# Finding the biaxial strain in the (0001) plane at which ZrHfTiN3 (P3m1) reaches a target volume per atom

The task is to find the biaxial strain in the (0001) plane at which ZrHfTiN3 (P3m1) has a volume per atom of 11.031 Å³, to within 0.040 Å³. Each run uses PBEsol in VASP. Runs can only be done at -3, -1.5, 0, +1.5 and +3 %. Nothing in between is available.

A first run at 0 % gives a value of 10.846 Å³. The value so far is too low. Since stretching a crystal usually gives it more volume, the next run moves to +1.5 %, which gives 11.036 Å³. This meets the tolerance, which ends the search after two runs. Linear interpolation between the runs places an exact 11.031 Å³ near +1.46 %.